The target is a width of the top valence band of 1.16 eV for AgInTe2 (chalcopyrite), within 0.01 eV. The setting to vary is isotropic strain. Each run uses PBEsol in the unnamed plane-wave code. The settings at which a calculation may be performed are restricted to -3, -2.25, -1.5, -0.75 and 0 %.

The search begins at 0 %. There the value is 1.05 eV. The first value was too low. It came from a setting at the end of the range. Every other setting lies on the same side. We try −1.5 % and get 1.16 eV. The value is close enough to the target. No further runs are needed.